A wanted net spin moment per atom sought among crystals that contain titanium

Which of 8 crystals that contain titanium has a net spin moment per atom of 0.304 μB, within 0.010 μB, is determined with PBEsol in CP2K, the net spin moment per atom being calculated for one candidate at a time. The table below lists the volume per atom of the candidates as known from earlier calculations.

```
candidate                   volume per atom (Å³)
HfTiCr2N2 (Pm)                              11.4
TiFeSb (half-Heusler)                       17.4
HfTi2TaO8 (C2/m)                            11.2
CsTiI3 (cubic perovskite)                   38.0
CsTiCl3 (cubic perovskite)                  25.5
Ti3WO8 (C222)                               11.7
CsTiI2Cl (P4/mmm)                           33.8
ZrTiCoSi2 (I-4m2)                           15.0
```

Earlier results for crystals that contain titanium show that a larger volume per atom mostly goes with a larger net spin moment per atom. This is used to guide the choice.

1. As the first candidate, ZrTiCoSi2 is calculated, and its net spin moment per atom comes out as 0.225 μB.
2. Too low a value is obtained, so the search moves to a larger volume per atom. For TiFeSb, with 17.4 Å³, the result is 0.308 μB.

With this result, the search is concluded. This crystal meets the target.